Using PBE in VASP, we calculate the band gap of 10 crystals that contain germanium one after the other until one of them comes within 0.100 eV of 3.441 eV. We took the structures as relaxed with PBEsol and did not relax them again. We start from the known mean atomic mass of each candidate, listed here.

| candidate | mean atomic mass (u) |
|---|---|
| W3GeSn2O15 (Cm) | 52 |
| Nb2GeSn (P-6m2) | 94 |
| GeSnTeS (R3m) | 88 |
| Ru4SiGe3 (R3) | 81 |
| TaSiGe (C2) | 94 |
| GeO2 (P3_221) | 35 |
| MnAlGe (P4/nmm) | 52 |
| GeF2 (P2_12_12_1) | 37 |
| TiNbSi3Ge (C222) | 50 |
| Ge3C (R3m) | 57 |

In crystals that contain germanium, as earlier results show, the band gap mostly decreases as the mean atomic mass becomes higher. This served as our guide in the search.

1. The first candidate is MnAlGe, and its band gap comes out as 0.000 eV.
2. Since the value is too low, the next choice is GeO2, with a lower mean atomic mass of 35 u. Its result is 3.433 eV.

That matches the target of 3.441 eV, and the search stops after two runs.